### Screening of crystals of four elements for a specified effective electron mass

Which of 13 crystals of four elements comes to an effective electron mass of 0.40 mₑ, within 0.02 mₑ, was determined through successive GLLB-SC calculations in GPAW 26.7.0, one candidate per run. The atomic positions and cell shapes had been optimized beforehand with rev-vdW-DF2.

The table below lists the candidates together with their minimum direct gap, taken from earlier calculations.

| candidate | structure | minimum direct gap (eV) |
|---|---|---|
| Ge3SnSe3S | Pm | 1.4 |
| WMoSe3S | P3m1 | 1.2 |
| WMo3Te5Se3 | P3m1 | 0.7 |
| GeSnBi4Te8 | C2/m | 0.8 |
| PtSn2SeS5 | P3m1 | 1.9 |
| Al2B3PN4 | Cm | 1.6 |
| Ge3PbSe2S2 | Imm2 | 0.7 |
| WMoTeSe3 | P3m1 | 1.1 |
| Ge2BiSb3Se8 | Cm | 0.5 |
| Ge2SbAsTe5 | P3m1 | 0.4 |
| GeBi3SbS7 | P3m1 | 1.2 |
| GeBiSbTe4 | R3m | 0.7 |
| Ge2Pb2TeSe3 | Pm | 1.0 |

For crystals of four elements, earlier calculations indicate that the effective electron mass is mostly larger where the minimum direct gap is larger. The search made use of this. The initial candidate, GeBi3SbS7, has a calculated effective electron mass of 0.29 mₑ. Too low a value calls for a larger minimum direct gap, so Ge3SnSe3S, with 1.4 eV, follows and gives 0.40 mₑ. This crystal is therefore the one that was sought, and the search ended there.